# A search over the pressure for a given volume per atom of TiSiC2 (P6_3mc)

For TiSiC2 (P6_3mc), the question was which pressure would bring the volume per atom to 11.83 Å³, within 0.04 Å³. Runs with PBE in VASP were made to settle it. Runs could be carried out only at 0, 4, 8 and 12 GPa, so the search was restricted to these settings.

At 8 GPa, the first calculation gave 11.33 Å³. At this stage the value was too low. It is known that pressure lowers the volume per atom. The search therefore continued with 0 GPa, and the result was 11.82 Å³. The result was close enough to 11.83 Å³, within the tolerance, and the search stopped here.